Among 13 crystals that contain aluminium, a crystal with an effective electron mass of 0.128 mₑ, within 0.030 mₑ, was sought. Candidates were calculated one after another using PBE in CP2K.

Earlier calculations had already given band gap for every candidate. These values are listed below.

| candidate | band gap (eV) |
|---|---|
| SrZrAl2O6 (R32) | 3.53 |
| LaScAl2O6 (P4/mmm) | 1.91 |
| Al6SbAs3P2 (P31m) | 1.64 |
| ScAl2Ga2N5 (R3m) | 2.40 |
| Na2ZrAlBO6 (R3m) | 2.97 |
| AlIn2AsP2 (P3m1) | 0.42 |
| ScAl2BiO6 (P-3m1) | 1.99 |
| Ga3AlAs4 (P3m1) | 0.33 |
| AlInO3 (C2/m) | 1.92 |
| AlGaN2O8 (C2) | 4.07 |
| Al2GeO5 (Pnma) | 3.57 |
| Sr2TaAlO6 (P4/mmm) | 1.10 |
| Al8Sb4As3P (I-4m2) | 0.70 |

Candidates were picked using a trend seen in earlier results for crystals that contain aluminium, where those with a larger band gap mostly showed a larger effective electron mass.

Na2ZrAlBO6 was calculated first and gave 0.490 mₑ.

The result was above the target, so the next candidate had a smaller band gap. This was Al6SbAs3P2 (1.64 eV), which gave 0.159 mₑ.

To bring the value down toward the target, Sr2TaAlO6 was taken next for its smaller band gap of 1.10 eV. The result was 0.428 mₑ.

The result for Sr2TaAlO6 did not follow the rule of thumb and moved away from the target. Band gap was evidently not all that mattered, and further candidates were calculated. Since the last result exceeded the target, Ga3AlAs4 was tried next, as its band gap of 0.33 eV was smaller. It gave 0.028 mₑ.

A straight line through the last two results gave about 0.52 eV for the band gap at the target. The candidate left closest to this was AlIn2AsP2, at 0.42 eV, and it gave 0.050 mₑ.

To bring the value up toward the target, Al8Sb4As3P was taken next for its larger band gap of 0.70 eV. The result was 0.130 mₑ.

The tolerance was met with this crystal, and the search ended.